This section searches 12 crystals of two elements for a density of 6.0 g/cm³, with a tolerance of 0.1 g/cm³. The density of each candidate is computed in turn with GPAW 26.7.0 at the BLYP+D3(BJ) level.

The mean atomic mass of each candidate is already known and is listed below.

```
candidate    structure  mean atomic mass (u)
SiC           wurtzite                 20.05
SnAs         rock salt                 96.82
TiS2         CdI2 type                 37.33
GaAs       zinc blende                 72.32
TiSe2        CdI2 type                 68.60
InTe         rock salt                121.21
MgO          rock salt                 20.15
TiC            WC type                 29.94
NbB2            P6/mmm                 38.18
HfTe2        CdI2 type                144.56
SnSe2        CdI2 type                 92.22
GaP        zinc blende                 50.35
```

The choice was guided by earlier results for crystals of two elements, in which a higher mean atomic mass mostly comes with a higher density. The first calculation is for TiC and gives 4.8 g/cm³. The result is too low, so a crystal with a higher mean atomic mass is chosen next: GaP, with 50.35 u. It gives 4.1 g/cm³. Contrary to the rule of thumb, GaP gives a value further from the target, so mean atomic mass is not the only factor. Since the value is too low, the next candidate should have a higher mean atomic mass. SnAs (96.82 u) is chosen and gives 6.7 g/cm³. A straight line through the last two results puts the target at a mean atomic mass of about 84.31 u. Of the candidates left, SnSe2 comes nearest, with 92.22 u, and it gives 6.0 g/cm³. This crystal is therefore the one that was looked for.